## Biaxial strain in the (100) plane as a means of setting the volume per atom of ZrTiI8 (C2)

At which biaxial strain in the (100) plane does the volume per atom of ZrTiI8 (C2) reach 38.72 Å³, within 0.05 Å³? This was determined by r2SCAN+D3(BJ) calculations in VASP. Calculations are available only at -1.5, -1, -0.5 and 0 %.

A first calculation at -1.5 % gives a value of 38.38 Å³.
The result up to this point is too low. Given that stretching a crystal usually gives it more volume, the setting -1 % is taken next, and it gives 38.69 Å³.
This agrees with the target of 38.72 Å³ within the tolerance, and the search ends after two runs.